The defect formation energy of 10 point defects in crystals that contain nickel is calculated one candidate at a time, with PET-MAD-S 1.6 in UPET 0.3.1, until one comes within 0.100 eV of 4.617 eV.

Values of outward shift of the neighbours from earlier calculations are available for all candidates and are given below.

| candidate | crystal structure | defect | mean outward shift of neighbours (Å) |
|---|---|---|---|
| NiAs2 | Pa-3 | Ni vacancy, cell of 23 atoms | 0.03 |
| Ti2CoNiSi8 | Cmmm | Si-on-Ti antisite, cell of 24 atoms | 0.00 |
| ZrZnNi4 | F-43m | Zr-on-Zn antisite, cell of 24 atoms | 0.02 |
| NiSi | P2_13 | Si-on-Ni antisite, cell of 32 atoms | 0.06 |
| Co3Ni2Si10 | R-3m | Si vacancy (site 1 of 5), cell of 44 atoms | -0.12 |
| Al6CoNiCu2 | P3m1 | Al vacancy (next to 3 Cu and 3 Ni), cell of 29 atoms | -0.02 |
| NiS | P4_2/mmc | Ni-on-S antisite, cell of 32 atoms | 0.08 |
| NiAg2Sn | P4/nmm | Ag vacancy (13-fold site), cell of 31 atoms | -0.05 |
| LaYNi2C4 | Pmm2 | Y vacancy, cell of 31 atoms | 0.15 |
| AlNiCu | I4mm | Cu vacancy, cell of 26 atoms | -0.02 |

For point defects in crystals that contain nickel, a larger outward shift of the neighbours has in earlier results usually been accompanied by a higher defect formation energy. The next candidate was selected accordingly.

1. Starting with the Si vacancy in Co3Ni2Si10, the calculated value is 2.295 eV.
2. This result is too low, so a crystal with a larger outward shift of the neighbours is taken next: the Si-on-Ti antisite in Ti2CoNiSi8, with 0.00 Å. It gives 3.579 eV.
3. From the last two results, a linear estimate gives an outward shift of the neighbours of roughly 0.10 Å. The nearest remaining candidate, the Ni-on-S antisite in NiS, has 0.08 Å and gives 4.683 eV.

Its value lies within the tolerance, and it is thus the crystal sought.